This section determines the pressure at which the density of Ru3Mo3P2 (Pm) reaches 9.580 g/cm³, within 0.010 g/cm³. The question is answered by calculations with PET-MAD-S 1.6 in UPET 0.3.1. Calculations can be performed only at the following settings: 0, 2, 4 and 6 GPa.

The search begins at 0 GPa, where the result is 9.507 g/cm³.

It is known that pressure raises the density. As the value at this stage is too low, the search proceeds to 4 GPa, which gives 9.661 g/cm³.

A straight line fitted to the last two values meets the target at approximately 1.9 GPa. The run at 2 GPa, the setting closest to this estimate, returns 9.585 g/cm³.

The result is therefore close enough to the target of 9.580 g/cm³, and the search ends after three runs.